# AlP (zinc blende): setting the mean nearest-neighbour distance by biaxial strain in the (001) plane

The aim is to find the biaxial strain in the (001) plane at which the mean nearest-neighbour distance of AlP (zinc blende) reaches 2.374 Å, to within 0.002 Å. Calculations with PBEsol in Quantum ESPRESSO are used for this. Calculations are restricted to -2, -1, 0, +1 and +2 %, with no values in between.

A first run at 0 % yields 2.367 Å.

Because stretching a crystal usually moves its atoms apart, a value that is too low points towards +1 %. That setting yields 2.375 Å. That meets the target of 2.374 Å within the tolerance, and the search stops after two runs.